The strain along [100] under uniaxial stress is sought at which HgCdTe2 (P-4m2) has a volume per atom of 35.240 Å³, with a tolerance of 0.020 Å³. Calculations with PBEsol in SIESTA decide the question. Only the settings -2, -1, 0, +1 and +2 % can be computed.

Starting at 0 %, the result is 35.143 Å³. It is known that stretching a crystal usually gives it more volume. With the present value too low, the next run uses +1 % and gives 35.241 Å³. The result lies within the tolerance, so the search ends here.